**Picking out one of the crystals of space group P4/mmm with a given formation energy**

Here there are 13 crystals of space group P4/mmm, and the goal is the one whose formation energy comes to -2.233 eV/atom, within 0.080 eV/atom. Each candidate is calculated separately with WC, using SIESTA 5.4.2. For every candidate the mean atomic mass is already known, and here it is:

```
candidate  mean atomic mass (u)
RbLaSn2S6                    65
NaTi2BiO6                    42
Ba2SnPbO6                    70
Cd2TeSe                     108
TiVPb2O6                     61
NaLaSn2S6                    59
Ba2NbBiO6                    67
K2TaNbS6                     54
KLaSn2S6                     61
BaSrF4                       50
CsLaSn2S6                    70
SrSnPb2                     155
Mg2ZrSnO6                    35
```

We lean on earlier results for crystals of space group P4/mmm here, which show that those with a higher mean atomic mass mostly also have a higher formation energy.

The first candidate is CsLaSn2S6, with a formation energy of -1.012 eV/atom. We're above the target, so we pick Mg2ZrSnO6, whose mean atomic mass of 35 u is lower. That gives -2.180 eV/atom. That matches the target of -2.233 eV/atom, so this is the crystal the search was after.